At which biaxial strain in the (10-10) plane does CaMg2Sb2 (P-3m1) reach a volume per atom of 27.9 Å³, within 0.1 Å³? We answer that by running PET-MAD-S 1.6 calculations in UPET 0.3.1. We can only run it at -1.2, 0, +1.2 and +2.4 %, so those are the settings to pick from.

First try: +1.2 %, which gives 28.9 Å³. We know that stretching a crystal usually gives it more volume. With the current value too high, the sensible next step is −1.2 %, and that gives 27.9 Å³. That lands inside the tolerance around the target of 27.9 Å³, so we stop.